### The minimum direct gap as a search criterion across crystals that contain tellurium

The goal is a minimum direct gap of 2.474 eV, within 0.090 eV. We test 12 crystals that contain tellurium one by one, using PBE+D3(BJ) in GPAW 26.7.0. Before these calculations, all structures had been relaxed with r2SCAN.

The table lists the mean atomic mass of each candidate, which is already known.

| candidate | structure | mean atomic mass (u) |
|---|---|---|
| HgTe | P3_121 | 164.09 |
| Cd3TeSeS | Imm2 | 95.98 |
| MgZnCd2Te4 | Cm | 103.11 |
| Mg3Zn3Cd2Te8 | Cmm2 | 94.67 |
| GeTe2O6 | P2_1/c | 47.09 |
| Cd2TeSe | P3m1 | 107.85 |
| Cd2TeSe | R3m | 107.85 |
| Cd2TeSe | P-4m2 | 107.85 |
| ZnTe | zinc blende | 96.49 |
| ZnBeHgTe3 | Cm | 109.63 |
| MgTe | wurtzite | 75.95 |
| Zn4Cd2SnPbTe8 | Pm | 114.57 |

For crystals that contain tellurium, mean atomic mass and minimum direct gap mostly move in opposite directions in earlier results. A higher mean atomic mass therefore suggests a smaller minimum direct gap. The first candidate is Zn4Cd2SnPbTe8. Its minimum direct gap comes out at 1.348 eV. Below the target, the search moves to a lower mean atomic mass and takes Mg3Zn3Cd2Te8 (94.67 u). This gives 1.418 eV. Since this is too low, a crystal with a lower mean atomic mass is taken next: MgTe, with a mean atomic mass of 75.95 u, which gives 2.487 eV. The tolerance is met. The search is complete after three runs.